Task: find the thickness of a film with (001) faces at which the electron affinity of BaO2 (I4/mmm) reaches 1.37 eV, within 0.03 eV. Calculations with r2SCAN+rVV10 in VASP 6.6.1 answer this. The available settings are 3.4, 6.9, 10.3 and 13.7 Å, and nothing in between can be run.

The first run, at 10.3 Å, gives 1.87 eV. The value exceeds the target. To find the direction, a second run is made at 6.9 Å. Result: 1.72 eV. Going the same way, the search continues at 3.4 Å. Result: 1.36 eV. That is within the tolerance of the target, so the search ends.

Below, each run from the text above appears in sequence.

```
thickness (Å)  electron affinity (eV)
10.3                             1.87
6.9                              1.72
3.4                              1.36
```